The task in this entry is to find, among 12 films with (111) faces, one whose electron affinity is 3.69 eV within 0.20 eV. Each candidate is calculated separately with PBE in Quantum ESPRESSO 7.5. Before these calculations I relaxed the crystal structures with a different method, PBEsol. Earlier calculations give the following values of band gap for the candidates.

| candidate | crystal structure | film | band gap (eV) |
|---|---|---|---|
| SrF2(111) | fluorite | 16.6 Å | 6.5 |
| Mg2Ge(111) | – | 11 Å, Mg at the surface | 0.5 |
| Ca2OsH6(111) | Fm-3m | 12.4 Å | 2.6 |
| Mg4Be2Ge3(111) | – | 11 Å, Be at the surface | 0.3 |
| Na2Te(111) | antifluorite | 8.4 Å | 2.2 |
| Ge(111) | diamond | 16.4 Å, H-capped | 0.3 |
| Si3H(111) | – | 9 Å, H-capped, H at the surface | 1.1 |
| Si(111) | diamond | 9.4 Å, H-capped | 1.1 |
| Cu2O(111) | Pn-3m | 9.8 Å | 0.6 |
| Si3Br(111) | – | 9 Å, H-capped, Br at the surface | 0.9 |
| Si3F(111) | – | 9 Å, H-capped, F at the surface | 0.9 |
| Cs2SnI6(111) | Fm-3m | 20.0 Å | 0.1 |

Earlier results for films with (111) faces show that those with a larger band gap mostly have a smaller electron affinity, and I use this to guide the choice.

1. Beginning with Ca2OsH6(111), I get 1.17 eV.
2. The result stays under the target, so the next candidate should have a smaller band gap. For Cs2SnI6(111), with 0.1 eV, I get 5.42 eV.
3. Too high. I therefore pick Si3H(111), whose band gap is larger at 1.1 eV, and obtain 3.71 eV.

So this is the crystal the search was meant to find.